**Picking a crystal by its formation energy from crystals of space group P2_1**

Which of these 8 crystals of space group P2_1 has a formation energy of -3.33 eV/atom, within 0.10 eV/atom? We calculate the formation energy for one candidate at a time, using PBEsol in Quantum ESPRESSO.

Each candidate's mean nearest-neighbour distance is known from earlier calculations, as shown in this table:

```
candidate  mean nearest-neighbour distance (Å)
ZrNbO4                                  2.0639
MnAlFeAs                                2.3494
NiRuGe2                                 2.4217
YNbO4                                   2.0161
CoRuSi2                                 2.3216
Pd2TeSe2S                               2.3722
HfTiO4                                  1.9593
ZnBeHg2                                 2.4251
```

Earlier results for crystals of space group P2_1 show that those with a larger mean nearest-neighbour distance mostly have a higher formation energy. We use this to guide our choice.

First we calculate MnAlFeAs and get a formation energy of -0.24 eV/atom. Too high. So we look for a smaller mean nearest-neighbour distance and choose YNbO4, at 2.0161 Å. Its result is -3.20 eV/atom. A linear estimate based on the last two results points to a mean nearest-neighbour distance of about 2.0015 Å. We pick HfTiO4, whose mean nearest-neighbour distance of 1.9593 Å is nearest among the remaining crystals, and get -3.35 eV/atom. So the answer is HfTiO4, with a value of -3.35 eV/atom. That took three runs in all.